The question is which of 9 selenium-doped crystals that contain tellurium reaches a gap between filled and empty levels of 1.82 eV, within 0.03 eV. Candidates are calculated one after another using PBEsol in GPAW. Known change in volume per atom of the candidates, taken from earlier calculations:

| candidate | crystal structure | defect | change in volume (%) |
|---|---|---|---|
| ZnCdTe2 | P3m1 | Se-doped, cell of 36 atoms | −1.09 |
| Pb2TeS | R-3m | Se-doped, cell of 28 atoms | 0.72 |
| BeTe | zinc blende | Se-doped, cell of 32 atoms | −1.53 |
| SnTe | rock salt | Se-doped, cell of 32 atoms | −0.95 |
| InTe | I4/mcm | Se-doped, cell of 32 atoms | −0.85 |
| GeTe | R3m | Se-doped, cell of 32 atoms | −0.80 |
| Sn2TeS | R-3m | Se-doped, cell of 28 atoms | 0.77 |
| Cu3TeS3Cl | R3m | Se-doped, cell of 32 atoms | 0.13 |
| GaCuTe2 | I-42d | Se-doped, cell of 32 atoms | −1.22 |

In selenium-doped crystals that contain tellurium, change in volume per atom is a useful guide, since earlier results mostly pair a larger change in volume per atom with a smaller gap between filled and empty levels.

Se-doped GeTe is calculated first and gives 0.36 eV. That is below the target, so the next candidate should have a smaller change in volume per atom: Se-doped BeTe, whose change in volume per atom is −1.53 %. It gives 1.83 eV. This is the crystal sought, and the search ends.